### Biaxial strain in the (001) plane required for a target density in HfO2 (P4_2/nmc)

The aim was a density of 10.595 g/cm³ for HfO2 (P4_2/nmc), with a tolerance of 0.030 g/cm³, reached by varying the biaxial strain in the (001) plane. All runs were done in Quantum ESPRESSO at the PBE level. Runs were available for -2, -1, 0, +1 and +2 %, and only for these.

At 0 %, the starting point, the result was 10.277 g/cm³. The result up to this point was too low, and stretching a crystal usually lowers its density. The search accordingly moved to -2 %, where the value was 10.601 g/cm³. This lay close enough to 10.595 g/cm³, and the search was ended after two runs.